Searching crystals that contain indium for a given mean nearest-neighbour distance

Here the aim is to find, among 9 crystals that contain indium, one with a mean nearest-neighbour distance of 1.920 Å, within 0.020 Å. The calculations use PBE in VASP 6.6.1 and cover one candidate at a time. The candidates and their known values of mean atomic mass are shown below.

| candidate | mean atomic mass (u) |
|---|---|
| AlGa2In2As5 (Cm) | 77.1 |
| AlGa3In2As3P3 (P1) | 65.3 |
| AlIn3Sb4 (Pm) | 107.3 |
| GaInO3 (Pnma) | 46.5 |
| AlIn3O6 (R-3) | 46.7 |
| InBSeF4 (F-43m) | 40.1 |
| YScInN3 (C2/m) | 48.5 |
| Sc2InBN4 (P3m1) | 33.9 |
| ScInCu2O4 (P-3m1) | 43.9 |

Earlier results for crystals that contain indium show that those with a higher mean atomic mass mostly have a larger mean nearest-neighbour distance. This guides the choice.

1. The search begins with AlIn3O6, which gives 2.054 Å.
2. The value is too high. So the search moves to a lower mean atomic mass. The next candidate is Sc2InBN4 (33.9 u), which gives 1.917 Å.

This crystal is the one sought. The search took two runs.